Finding the pressure that gives BaSn2PbO6 (Pmm2) a chosen lattice parameter a

The aim is to find the pressure that gives BaSn2PbO6 (Pmm2) a lattice parameter a of 4.0390 Å, to within 0.0070 Å. Runs with PBE in VASP settle the question. Runs are available only at the following settings: 0, 4, 8 and 16 GPa.

Starting at 0 GPa, the calculation gives 4.1756 Å. At this point the value is too high. We know that pressure usually shortens the lattice parameters. Following that, the next choice is 4 GPa, and the result is 4.1335 Å. The last two runs, joined by a straight line, give an estimate of about 13.0 GPa. The next run therefore goes to 16 GPa, the nearest available setting, giving 4.0375 Å. This result is close enough to the target of 4.0390 Å, and the search stops after three runs.